Goal: a maximum zone-centre phonon frequency without LO shift of 159.02 cm⁻¹, within 30.00 cm⁻¹, among 10 crystals that contain indium. The maximum zone-centre phonon frequency without LO shift comes from PET-OMat-S+D3(BJ) calculations in UPET 0.3.1, one candidate at a time. Below, the candidates are listed with their mean nearest-neighbour distance, taken from earlier calculations.

```
candidate   structure  mean nearest-neighbour distance (Å)
VInC2          P6_3mc                                 1.95
GaIn2N3          Immm                                 2.22
InBAsN          P-6m2                                 2.01
In3Se2S            Cm                                 2.60
ZnIn4CdSe8         C2                                 2.57
AlIn2As2P       I-4m2                                 2.51
In5AsP4           I-4                                 2.56
InSb         wurtzite                                 2.83
InB5P3N3         Amm2                                 1.65
ScAlIn2N4         R3m                                 2.21
```

For crystals that contain indium, those whose mean nearest-neighbour distance is larger have mostly had a maximum zone-centre phonon frequency without LO shift that is lower, according to earlier results. That guides which candidate comes next.

I start with In5AsP4, which gives 334.31 cm⁻¹. Since the value is too high, a larger mean nearest-neighbour distance is needed. InSb has 2.83 Å and gives 170.98 cm⁻¹. So this is the crystal that fits the target of 159.02 cm⁻¹. The search ends after two runs.